**Searching crystals that contain lithium for a given effective hole mass**

Using LDA calculations in VASP, one crystal at a time, we look among 16 crystals that contain lithium for an effective hole mass of 0.85 mₑ, within 0.06 mₑ.

Earlier calculations give the band gap of each candidate, as listed in the table below.

| candidate | structure | band gap (eV) |
|---|---|---|
| BaCaLi2H6 | Fm-3m | 1.64 |
| LiCl | rock salt | 6.51 |
| Li3PSe4 | I-42m | 1.74 |
| Li2O | antifluorite | 4.93 |
| NaLiZn3Te4 | F-43m | 1.17 |
| LiCdCl3 | cubic perovskite | 1.68 |
| Li2ZrN2 | P-3m1 | 1.69 |
| Li2NbSbO6 | R-3 | 2.95 |
| Li2GeS3 | Cc | 2.45 |
| LiY3TeSeS3 | P-6 | 1.43 |
| Li2In2Se3S | C2 | 1.66 |
| Li2TaNbO6 | P4/mmm | 1.54 |
| Li2CN2 | I4/mmm | 3.43 |
| Li5Br2Cl3 | R-3m | 5.17 |
| Li7TaSe6 | R3 | 0.70 |
| LiNbO2 | P6_3/mmc | 1.67 |

For crystals that contain lithium, earlier results indicate that band gap and effective hole mass mostly rise together: those with a larger band gap tend to have a larger effective hole mass. We let this steer the search.

We start with LiY3TeSeS3, for which the calculation gives 0.71 mₑ. That falls short, so we pick a candidate with a larger band gap, namely Li3PSe4 (1.74 eV), which yields 0.86 mₑ. The result meets the condition, so this is the crystal sought, found after two runs.